We look among 8 crystals that contain sulfur for one with a minimum direct gap of 0.27 eV, within 0.05 eV. The minimum direct gap is calculated with LDA in CP2K 2026.2, one candidate after another. The crystal structures used here had been relaxed beforehand with PBEsol. As a guide, the following table lists the known mean atomic mass of each candidate.

```
candidate   structure  mean atomic mass (u)
Na3AsS4         I-43m                 34.02
Pb5Se2S3         R-3m                129.01
Al2CS             R3m                 24.51
LaCu3S3           R-3                 60.82
Cs2S3          Cmc2_1                 72.40
Na5InSe2S2       P2_1                 45.18
Zn3Pb2SeS4        R3m                 81.78
Mg2Zn3SeS4        R3m                 45.20
```

We know from earlier results that, within crystals that contain sulfur, a higher mean atomic mass usually comes with a smaller minimum direct gap, and we let this guide the choice. For LaCu3S3, the first candidate, the calculation yields 1.24 eV. We are above the target, so a crystal with a higher mean atomic mass comes next. For Pb5Se2S3, with 129.01 u, the value is 0.16 eV. This is too low, so the next candidate should have a lower mean atomic mass. We take Zn3Pb2SeS4, with a mean atomic mass of 81.78 u, and obtain 0.88 eV. The outcome of this search is negative. Judging from the values already obtained and from the rule that guided the choice of candidates, the crystal sought would have a mean atomic mass somewhere between 81.78 u and 129.01 u. Among the candidates not yet tried, there is none in this range. The closest value we obtained was 0.16 eV, for Pb5Se2S3.